The aim is to find the biaxial strain in the (0001) plane for which Ga4Te3S (P3m1) has a band gap of 0.528 eV, to within 0.010 eV. Calculations with PBE+D3, carried out in GPAW, serve this purpose. For this purpose, computations are limited to the values -3, -2, -1 and 0 %.

The starting point is 0 %, which gives 0.487 eV.

Because the initial run employed an extreme setting and its result fell short of the target, the search can continue in one direction only. The setting -2 % is taken next and yields 0.583 eV.

A straight line fitted to the last two values meets the target at approximately -0.9 %. The run at -1 %, the setting closest to this estimate, returns 0.521 eV.

With this result the target of 0.528 eV is met within the tolerance, and the search is complete.